# The share of Ag replaced by Al at which TaCo2Ag (P4/mmm) reaches the wanted lattice parameter c

Our aim was to tune the share of Ag replaced by Al until the lattice parameter c of TaCo2Ag (P4/mmm) came within 0.020 Å of 3.173 Å. All runs were done in UPET with PET-OMat-S. Our choice was restricted to the settings we could actually run, which were 0, 25, 50, 75 and 100 %.

The first run, at 0 %, gives 3.389 Å. The value from the first run, at the extreme setting, was too high. With only one direction left to go, we moved on to 50 %. This run gave 3.183 Å. That lies within the tolerance of the target, so no more runs are needed.